Calculations with PBEsol in the unnamed plane-wave code, done for one candidate at a time, are used to find which of 8 crystals of space group P1 that contain selenium has a static permittivity of 11.68, within 0.20. Listed below is the band gap for each candidate, as found in earlier calculations.

| candidate | band gap (eV) |
|---|---|
| GaAg2BSeS3 | 1.4 |
| Ge3Se4O2 | 1.3 |
| GeSnSeS3 | 1.7 |
| Li2ZnGeTe2Se2 | 1.3 |
| GeSn3Se2S6 | 1.6 |
| Li2H6SeSO10 | 4.1 |
| Li2AlInSeS3 | 2.6 |
| MgGa2Te3Se | 1.5 |

Guiding the choice is a trend seen in earlier results for crystals of space group P1 that contain selenium: a larger band gap mostly goes with a lower static permittivity. A first calculation, for GeSn3Se2S6, yields a static permittivity of 10.48. With the value below the target, Ge3Se4O2 is tried next for its smaller band gap of 1.3 eV. The result is 13.80. Next is MgGa2Te3Se, with a band gap of 1.5 eV, closest among the remaining candidates to the estimate of 1.5 eV from a straight line through the last two results. It gives 11.59. That is close enough to 11.68, so the search stops after three runs.